To find where the formation energy of Na3Sb (P6_3/mmc) comes to -0.48 eV/atom, within 0.01 eV/atom, we vary the share of Na replaced by Li and calculate each setting with PBEsol in VASP 6.6.1. Each candidate setting must come from this list: 0, 33.3, 50, 83.3 and 100 %.

Starting at 100 %, we get -0.64 eV/atom.

No setting lies past the first one, and that first run gives a value that is too low. The search therefore turns to the remaining side and tries 50 %, which produces -0.47 eV/atom.

That is within the tolerance, so the search stops here.